The aim is to find the biaxial strain in the (001) plane at which HfTiVN3 (I4mm) attains a volume per atom of 10.49 Å³ (tolerance 0.03 Å³). Calculations with r2SCAN in the unnamed plane-wave code are used to answer this. Calculations are available only at the following settings: -1.2, 0, +1.2 and +2.4 %.

Starting at +1.2 %, the value obtained is 10.30 Å³.

At this stage the result is too low. It is known that stretching a crystal usually gives it more volume. The search therefore moves to +2.4 %, where the value is 10.48 Å³. This meets the target within the tolerance. The search concludes after two runs.